### The density of Ga2AsP (P-4m2) as a function of biaxial strain in the (001) plane

The aim of this series is to determine at which biaxial strain in the (001) plane the density of Ga2AsP (P-4m2) reaches 4.97 g/cm³, within 0.02 g/cm³. Calculations with PBEsol in ABINIT 10.8.3 are used to answer this. Calculations can be carried out only at the following settings: -4.5, -3, -1.5 and 0 %.

The initial run was made at −4.5 % and produced 5.03 g/cm³.
The value obtained so far is too high. Since stretching a crystal usually lowers its density, the next run was made at −3 %, which gives 4.94 g/cm³.
No setting was found. The settings −4.5 % and −3 % are neighbours, and their results enclose the target of 4.97 g/cm³, but each lies outside the tolerance. The result of −3 %, 4.94 g/cm³, is the closer one. By linear interpolation, the target corresponds to approximately −3.5 %.